A crystal with an elastic constant C12 of 44 GPa (tolerance 4 GPa) is sought among 12 crystals that contain magnesium. Each candidate is calculated in turn, using MACE-MPA-0 in MACE. Earlier calculations give the formation energy of all candidates. They are collected in the following table.

```
candidate  structure  formation energy (eV/atom)
MgSiO3           R32                       -2.75
MgTi6AlC2     P4/mmm                       -0.48
MgZrN2          P3m1                       -1.31
MgSiAs2         P3m1                       -0.16
Mg2SnPBr3     P4/mmm                       -0.87
Mg6TeSeS4         R3                       -1.29
Mg5ZnSe6      P4/mmm                       -1.11
CaMgAl4O8      F-43m                       -3.08
Mg5ZnO6       P4/mmm                       -2.60
MgAs2O6     P4_2/mnm                       -1.65
MgSiAs2        I-42d                       -0.31
Mg2PbP2        P-4m2                       -0.28
```

Among crystals that contain magnesium, earlier results indicate that a higher formation energy mostly goes with a lower elastic constant C12. The choice of candidates was guided by this.

1. For Mg2SnPBr3, taken first, the elastic constant C12 is found to be 20 GPa.
2. To raise the value, MgZrN2 is calculated (formation energy -1.31 eV/atom, lower): 125 GPa.
3. From a straight line through the latest two points, a formation energy of about -0.97 eV/atom is expected. Mg5ZnSe6 (-1.11 eV/atom) is calculated next: 34 GPa.
4. By the linear estimate, the formation energy should be about -1.13 eV/atom. Nearest among the remaining crystals: Mg6TeSeS4, -1.29 eV/atom, giving 43 GPa.

This crystal is the one sought, and the search ends here.